# Searching crystals of space group R3m that contain phosphorus for a target mean nearest-neighbour distance

The aim is to find, among 12 crystals of space group R3m that contain phosphorus, one whose mean nearest-neighbour distance is 2.584 Å to within 0.020 Å. Each candidate is calculated in turn with r2SCAN, using the unnamed plane-wave code. For every candidate, the mean atomic mass is known in advance. Here they are:

| candidate | mean atomic mass (u) |
|---|---|
| AlIn3Sb3P | 96.0 |
| InHgPSe | 106.3 |
| GaIn3SbP3 | 78.6 |
| GaIn6P7 | 69.7 |
| Al7Sb2As2P3 | 48.2 |
| Ga7Sb2As2P3 | 69.6 |
| B7Sb2As2P3 | 40.1 |
| Cs4CdAsP | 107.1 |
| InTlP2 | 95.3 |
| B4P3N | 18.8 |
| In4SbAsP2 | 89.7 |
| Ga5As2P3 | 59.1 |

Past results for crystals of space group R3m that contain phosphorus point the way: a higher mean atomic mass has mostly come with a larger mean nearest-neighbour distance, and the choice follows from that.

1. First up is B7Sb2As2P3, with a mean nearest-neighbour distance of 2.036 Å.
2. Too low a value calls for a higher mean atomic mass. The candidate InTlP2, with 95.3 u, is calculated next and gives 2.573 Å.

We have our answer: InTlP2, with 2.573 Å. That took two runs.